Which biaxial strain in the (001) plane gives Si7Ge (P-4m2) a band gap of 0.272 eV, within 0.020 eV? Runs with revPBE in VASP 6.6.1 are used to find it. Runs are available only at -3, -2, -1 and 0 %.

The search starts at -1 %. The result is 0.503 eV. The result is too high. To learn the direction, a second run is made at -3 %. It gives 0.267 eV. The target of 0.272 eV is reached within the tolerance. The search ends here after two runs. Between the runs, interpolation gives about -2.96 % for exactly 0.272 eV.